Using UPET with PET-OMAD-S, we search for the share of I replaced by H at which KI (rock salt) has a Debye temperature of 118 K, to within 10 K. Runs can be done at 0, 25, 75 and 100 %, but not at any setting in between or beyond.

The search begins at 25 %, with a result of 151 K. Since the result is too high and the direction is not yet known, we make a second run at 100 %. The result is 313 K.

Drawing a straight line through the last two points puts the target near 10 %, so we run at 0 %, the closest setting available, and get 123 K. This lies within the tolerance, and we stop here after three runs.